The question is at which pressure the lattice parameter c of TiO2 (P4_2/mnm) equals 2.9448 Å, to within 0.0030 Å. It is answered by PBE calculations carried out in VASP. Runs are available only at the following settings: 0, 3, 6 and 12 GPa.

Run 1, at 0 GPa: 2.9676 Å.

As pressure usually shortens the lattice parameters, a value that is too high indicates on which side to continue. The next run uses 6 GPa and yields 2.9530 Å.

The last two results, joined by a straight line, put the target near 9.4 GPa. The run is made at 12 GPa, the closest available setting, and gives 2.9386 Å.

Since the target of 2.9448 Å lies between the results for the adjacent settings 6 GPa and 12 GPa, and neither is within the tolerance, the search stops here. Best result: 12 GPa, with 2.9386 Å. The straight line joining both results crosses the target at roughly 9.4 GPa.